The aim is a crystal with a band gap of 4.18 eV, within 0.10 eV, chosen from 10 crystals that contain iodine. Candidates are calculated one by one with PBE+SOC in SIESTA.

I start from the mean nearest-neighbour distance of the candidates, which is known from earlier calculations:

```
candidate  structure  mean nearest-neighbour distance (Å)
NaIF2           R-3m                               2.1640
CaCdAsI         Pmm2                               2.7940
LiI         wurtzite                               2.8193
KI         rock salt                               3.5804
CaZnAsI         Pmm2                               2.7037
K4ICl3         Pm-3m                               3.3178
CaMgAsI         Pmm2                               2.7725
K2ICl         P4/mmm                               3.4184
K4I3Cl         Pm-3m                               3.5052
CaHgAsI         Pmm2                               2.7820
```

Earlier results for crystals that contain iodine show that those with a larger mean nearest-neighbour distance mostly have a larger band gap. I use this to guide my choice.

My first choice is K4ICl3, with a result of 4.40 eV.

That is too high, so I turn to a crystal with a smaller mean nearest-neighbour distance: CaCdAsI, at 2.7940 Å. It gives 1.15 eV.

Since the value lies below the target, I choose a crystal with a larger mean nearest-neighbour distance. This is LiI (2.8193 Å), which gives 4.17 eV.

The result lies within the tolerance of the target, which makes this the crystal I wanted.